## Cd3HgTe4 (Cm): finding the thickness of a film with (010) faces that gives a chosen ionisation energy

This section determines the thickness of a film with (010) faces at which Cd3HgTe4 (Cm) attains an ionisation energy of 5.297 eV, with a tolerance of 0.010 eV. All runs use PBEsol in Quantum ESPRESSO. Only the settings 4.6, 6.9, 9.2 and 11.5 Å can be computed.

A first calculation at 4.6 Å gives 5.448 eV. The opening run sat at one end of the range of settings. Its value is too high. This leaves only the settings on one side. The search continues with 6.9 Å, which yields 5.378 eV. The target is still ahead. The next setting, 11.5 Å, gives 5.233 eV. The runs at 6.9 Å and 11.5 Å lie on either side of the target. We therefore calculate at 9.2 Å, obtaining 5.303 eV. This meets the target of 5.297 eV within the tolerance. The search stops after four runs.